## Crystals that contain scandium: search by elastic constant C12

Among 14 crystals that contain scandium, we look for an elastic constant C12 of 89 GPa, within 5 GPa. One candidate at a time, PET-OMAD-S calculations in UPET give the elastic constant C12.

For each candidate, we already know the volume per atom from previous calculations. The table collects these values.

| candidate | structure | volume per atom (Å³) |
|---|---|---|
| Sc2AlGaSe6 | R3 | 22.25 |
| Sc2Al2GaN5 | R3m | 12.13 |
| CaSc2Sn2 | P4mm | 33.64 |
| ScAl3Ga2N6 | P3m1 | 11.37 |
| Y2Sc2InN5 | R3m | 12.66 |
| ScGaCu2 | Heusler | 14.18 |
| Y6ScGaN8 | R-3m | 13.26 |
| Y2Sc2GaN5 | R3m | 12.02 |
| Sc3In2N5 | I4/mmm | 11.75 |
| LuScPt2Bi2 | R3m | 23.07 |
| Sc2AlGa | P4/mmm | 18.40 |
| NaSc2AgTe4 | P4/mmm | 25.62 |
| KScO2 | R-3m | 13.43 |
| Sc2InN3 | I4/mmm | 11.64 |

We choose candidates using a trend from earlier results for crystals that contain scandium: where the volume per atom is larger, the elastic constant C12 is mostly lower.

For Sc3In2N5, the first candidate, we get 76 GPa. The value falls short, and ScAl3Ga2N6 (volume per atom 11.37 Å³, which is smaller) comes next, giving 125 GPa. We need a lower result, so we take Sc2InN3, with a larger volume per atom of 11.64 Å³. The calculation gives 81 GPa. No untried candidate lies in the range the search now points to. The results and the search rule call for a volume per atom between 11.37 Å³ and 11.64 Å³. The closest we get is 81 GPa, for Sc2InN3, so the search ends without a match.